For BaTiO3 (cubic perovskite), the strain along [110] under uniaxial stress is sought at which the density equals 6.18 g/cm³ to within 0.01 g/cm³. The density is calculated with r2SCAN using VASP. Only the settings -3.6, -2.4, -1.2 and 0 % were available for the calculations.

Starting at -1.2 %, the calculation yielded 6.10 g/cm³. The present result is too low, and because stretching a crystal usually lowers its density, the appropriate side of the range is clear. The next run, at -3.6 %, returned 6.18 g/cm³. The target is thus met within the tolerance, and the search concludes.